# The formation energy of crystals that contain niobium: a search for a given value

The question was which of 11 crystals that contain niobium had a formation energy of −0.608 eV/atom, within 0.040 eV/atom. The formation energy was calculated for one candidate at a time with MACE-MPA-0 in MACE. The following table lists the known mean atomic mass of each candidate.

| candidate | structure | mean atomic mass (u) |
|---|---|---|
| Ta3Nb3Si4 | Amm2 | 93.4 |
| TaNbS5 | P2/m | 62.0 |
| Nb2Hg | P6_3/mmc | 128.8 |
| TaNbAl12Mo2 | Pmmm | 49.3 |
| ZrNbVN3 | I4mm | 46.2 |
| TiNb2N3 | I4/mmm | 45.9 |
| ZrNb2CN2 | Immm | 52.8 |
| NbMo | CsCl type | 94.4 |
| RbNbNCl | P-6m2 | 57.0 |
| ZrNbCN | R3m | 52.5 |
| NbCuAg2O4 | P-6m2 | 54.5 |

For crystals that contain niobium, a higher mean atomic mass had mostly coincided with a higher formation energy in earlier results, so candidates were selected with this in mind.

The first candidate was ZrNbCN, whose formation energy came out as −1.085 eV/atom.

This was too low, so a crystal with a higher mean atomic mass was tried next: Ta3Nb3Si4, with a mean atomic mass of 93.4 u. It gave −0.626 eV/atom.

It was thus the crystal the search had aimed at, and no further candidates were examined.